This entry searches 15 films that contain palladium for one with a maximum atomic spin moment of 3.96 μB, allowing 0.10 μB. I calculate candidates in turn with PBEsol, using VASP 6.6.1. Earlier calculations already give the density of states near the Fermi level for every candidate. These values are collected in the following table.

| candidate | crystal structure | film | DOS within 0.2 eV of the Fermi level (states/eV per atom) |
|---|---|---|---|
| FeNi2Pd(100) | I4/mmm | 3.6 Å | 1.192 |
| Co6Pd(100) | C2/m | 3.9 Å | 1.382 |
| Ni5Pd3Pt2(110) | – | 9 Å, Pt at the surface | 1.641 |
| Ti3Au2Pd(110) | – | 7 Å, Pd at the surface | 1.178 |
| Co3Pd2Ir(100) | – | 8 Å, Ir at the surface | 1.261 |
| Ni4Pd(001) | C2/m | 5.3 Å | 1.865 |
| NiAu3Pd2(11-20) | – | 8 Å, Ni at the surface | 0.862 |
| Ni5Pd(001) | P2/m | 6.1 Å | 1.912 |
| FeNiPd(010) | Imm2 | 3.5 Å | 1.321 |
| FeCoPd(110) | I4mm | 7.8 Å | 1.093 |
| MnFeNiPd(110) | P4mm | 7.6 Å | 0.764 |
| Co3Pd2(110) | I4/mmm | 7.4 Å | 1.075 |
| Mn2AgPdAs2(001) | P-4m2 | 13.0 Å | 0.427 |
| Co3AgPd(001) | – | 8 Å, Ag at the surface | 1.118 |
| CoNiPd(110) | I4mm | 7.3 Å | 1.233 |

Among films that contain palladium, the density of states near the Fermi level and the maximum atomic spin moment have mostly moved in opposite directions in earlier results: where the density of states near the Fermi level is higher, the maximum atomic spin moment is usually smaller. The search uses this as a guide.

First candidate: Ni5Pd3Pt2(110), with a maximum atomic spin moment of 0.81 μB. The result is below the target. I turn to a crystal with a lower density of states near the Fermi level, Mn2AgPdAs2(001) (0.427 states/eV per atom), which gives 4.02 μB. This is the crystal that was looked for, so the search ends here.